Target: a mean nearest-neighbour distance of 2.1431 Å for Nb3VCN3 (Pmm2), within 0.0005 Å. To get there, the strain along [010] under uniaxial stress is changed and each run is calculated in VASP 6.6.1 with PBE. We can set up runs at -2, -1, 0, +1 and +2 % and at no other setting.

The first setting tried is 0 %, which gives 2.1359 Å.

So far the value is too low. Known from physics: stretching a crystal usually moves its atoms apart. Next run uses +2 % and gives 2.1442 Å.

Between 0 % and +2 % the value must cross the target. At +1 % the result is 2.1430 Å.

That is within the tolerance of the target, so the search stops here.